# Finding the pressure that gives AlGaIn2S6 (P-6m2) a chosen minimum direct gap

The question here is at which pressure the minimum direct gap of AlGaIn2S6 (P-6m2) reaches 0.481 eV, within 0.010 eV. I answered it with revPBE+D3(BJ) calculations in CP2K. These calculations start from structures that had already been relaxed with PBEsol. The calculations can only be done at 0, 1, 2 and 3 GPa.

The search begins at 0 GPa. Here the result is 0.403 eV.

The first result, taken at the outermost setting, was under the target. The search can only move one way from there, so 1 GPa followed, giving 0.474 eV.

The target of 0.481 eV is met within the tolerance. The search took two runs.